### Adjusting biaxial strain in the (100) plane to reach a set volume per atom for Al2SiO5 (Pnma)

Calculations with rigid-ion Morse in LAMMPS 22 Jul 2025 serve to determine the biaxial strain in the (100) plane at which Al2SiO5 (Pnma) reaches a volume per atom of 10.18 Å³, within 0.01 Å³. The accessible settings are limited to -0.8, 0, +0.8 and +1.6 %, and no intermediate values can be run.

A first run at 0 % yields 10.03 Å³.

At this stage the value is too low. Given that stretching a crystal usually gives it more volume, +1.6 % is the setting to try next, and it gives 10.18 Å³. This is within the tolerance of the target, and the search ends.